Goal: find the pressure at which the volume per atom of NaCNO (R3m) equals 11.66 Å³ to within 0.10 Å³. Method: WC calculations in Quantum ESPRESSO. Runs can be done at 0, 2, 4 and 8 GPa, and at no other setting.

Run 1 is at 0 GPa and gives 14.56 Å³. At this point the result is too high. It is known that pressure lowers the volume per atom. Applying this, the next setting is 2 GPa, and the run gives 13.49 Å³. The linear estimate from the last two runs is about 5.4 GPa. At 4 GPa, the nearest available setting, the result is 12.75 Å³. A linear estimate from the last two runs puts the target near 6.9 GPa. We use the closest available setting, 8 GPa. It gives 11.73 Å³. This result is within the tolerance, and the search ends after four runs.